The task is to find the share of Si replaced by Sn at which SiSeS (P1) has a band gap of 2.09 eV. A deviation of 0.01 eV is allowed. Each run uses r2SCAN in GPAW. The structures used here come from an earlier relaxation with PBEsol. The calculations can be done only at 0, 25, 50, 75 and 100 %.

The first run is at 100 %. It gives 1.77 eV. The first run was made at an extreme setting. Its result was too low. That leaves only the settings on one side. The next choice is 75 %, which gives 2.01 eV. The direction was right, but the step was too small. The next run is at 25 %. The result is 2.09 eV. The value lies within the tolerance. We stop after three runs.